Matching a wanted maximum zone-centre phonon frequency without LO shift within crystals that contain silicon

The goal is a crystal with a maximum zone-centre phonon frequency without LO shift of 274.27 cm⁻¹. A deviation of up to 20.00 cm⁻¹ is accepted. There are 16 crystals that contain silicon to choose from. We calculate them one by one with SevenNet-l3i5 in SevenNet 0.13.0.

For each candidate, the mean nearest-neighbour distance is known from earlier work. The table collects these results.

```
candidate    structure  mean nearest-neighbour distance (Å)
Pt8Si7Ge            Pm                               2.4554
Si8Ge3C5            Pm                               1.9250
Si3Ge5Sn2        I-4m2                               2.4782
TiCo6Si6        P6/mmm                               2.3523
Si3Sn            P-4m2                               2.4529
Si5GeSnC5         P3m1                               1.9548
Zr2V2SiGe         P4mm                               2.6346
Y2Si2Se7          C2/m                               2.3901
Si7PbC8           P3m1                               1.9181
Pd8SiGe3         P-6m2                               2.5765
HfNbSiC            R3m                               2.3546
CoRu3Si8         Pm-3m                               2.3422
Co2IrSi6         P-3m1                               2.3055
NiPt3Si4        Pmc2_1                               2.3898
Co2Ru2Si3Ge         Pm                               2.3546
Co2Pd2Si3Ge         Pm                               2.3535
```

Earlier results for crystals that contain silicon show that those with a larger mean nearest-neighbour distance mostly have a lower maximum zone-centre phonon frequency without LO shift. This guides the choice of candidate.

We start with Si5GeSnC5. The calculated maximum zone-centre phonon frequency without LO shift is 843.47 cm⁻¹. The result is too high. We turn to a larger mean nearest-neighbour distance and choose Pd8SiGe3 (2.5765 Å). It yields 277.20 cm⁻¹. This is the crystal that was sought.